**Determination of the pressure at which GaCo (CsCl type) attains a specified density of states near the Fermi level**

Calculations with vdW-DF3-opt2 in Quantum ESPRESSO are used to establish the pressure that gives GaCo (CsCl type) a density of states near the Fermi level of 0.699 states/eV per atom, to within 0.005 states/eV per atom. Only the settings 0, 5, 10, 15 and 20 GPa can be used for runs.

The initial run is carried out at 0 GPa and gives 0.724 states/eV per atom. The first run was made at an extreme of the available settings, and the value obtained was too high. Only the settings on one side therefore remain, and 5 GPa is taken next. It gives 0.697 states/eV per atom. The tolerance is met, and no further runs are needed. In all, two runs were made.